Calculations with PET-OMAD-S, done in UPET, are used to find the pressure at which the mean nearest-neighbour distance of InNiPd2 (F-43m) comes to 2.6547 Å, within a tolerance of 0.0010 Å. For reference, the available settings are 0, 2, 4 and 6 GPa, and no others.

Starting at 0 GPa, the calculation gives 2.6753 Å. It is known that pressure usually brings the atoms closer together. With the current value too high, the next setting to try is 4 GPa, which yields 2.6549 Å. The value is now close enough to 2.6547 Å, and the search ends after two runs.